### Search for a specified density of states near the Fermi level among crystals of space group C2/m that contain selenium

This memo describes a search among 11 crystals of space group C2/m that contain selenium for one with a density of states near the Fermi level of 0.30 states/eV per atom, within 0.02 states/eV per atom. Candidates are calculated one by one with PBEsol in VASP. The following table summarises the volume per atom of the candidates, taken from earlier calculations.

| candidate | volume per atom (Å³) |
|---|---|
| Au3BiSe4 | 22.516 |
| Hg2TeSe | 25.329 |
| Ni3Se4 | 15.966 |
| Co2NiSe4 | 15.647 |
| LiCuAgSe2 | 20.975 |
| Ti2FeSe2S2 | 15.613 |
| Cd2TeSe | 24.778 |
| Cu3BiSe4 | 19.751 |
| NbMo2Se4 | 18.300 |
| V2SeS | 14.022 |
| BiSbSe3 | 26.899 |

Within crystals of space group C2/m that contain selenium, earlier results show a lower density of states near the Fermi level for most of those with a larger volume per atom. This serves as a guide in choosing among the candidates.

1. The search begins with Cu3BiSe4. Its density of states near the Fermi level is calculated as 0.41 states/eV per atom.
2. To lower the result, the next crystal has a larger volume per atom: Au3BiSe4, at 22.516 Å³. Its calculation gives 0.29 states/eV per atom.

This crystal meets the target of 0.30 states/eV per atom within the tolerance and is the one sought.